# Worked example: searching crystals that contain germanium for a target minimum direct gap

We are looking for a minimum direct gap of 3.13 eV, within 0.10 eV, among 12 crystals that contain germanium. The minimum direct gap is calculated for one crystal at a time, with revPBE in SIESTA. The atomic positions and cell shapes were taken from a relaxation with PBE. Each candidate's mean atomic mass is known in advance and listed here.

| candidate | mean atomic mass (u) |
|---|---|
| SiGeN2O (P2_1) | 29 |
| SiGe (P-6m2) | 50 |
| MgGeO3 (C2/c) | 29 |
| HfGeO4 (I4_1/a) | 53 |
| Zr2HfGeS8 (P-42m) | 58 |
| HfGeO4 (Cmmm) | 53 |
| Si5Ge (P3m1) | 36 |
| Si7Ge (I-42m) | 34 |
| Si2GeSn3N8 (Pm) | 43 |
| Zr2HfGeSe8 (P-42m) | 89 |
| Si7GeC8 (P3m1) | 23 |
| Ge2CO6 (C222) | 28 |

For crystals that contain germanium, earlier results show the mean atomic mass and the minimum direct gap mostly moving in opposite directions, so a higher mean atomic mass suggests a smaller minimum direct gap. That guides our choice.

We start with Si7GeC8, which gives 3.30 eV. Since the result exceeds the target, the next candidate has a higher mean atomic mass. This is Ge2CO6 (28 u), which gives 3.18 eV. That matches the target of 3.13 eV, so the search ends with this crystal.